## Finding the biaxial strain in the (001) plane that gives Nb (bcc) a chosen volume per atom

Our goal: tune the biaxial strain in the (001) plane until the volume per atom of Nb (bcc) comes to 17.69 Å³, to within 0.05 Å³. Each run is an EAM calculation done in LAMMPS 22 Jul 2025. The list of possible settings is short: -3, -1.5, 0, +1.5 and +3 %. Nothing outside that list can be run.

At 0 %, our first calculation comes out at 18.10 Å³. Here the physics tells us where to go: stretching a crystal usually gives it more volume. Our value is too high, so we step to -3 % and get 17.67 Å³. Close enough, so no further runs are needed.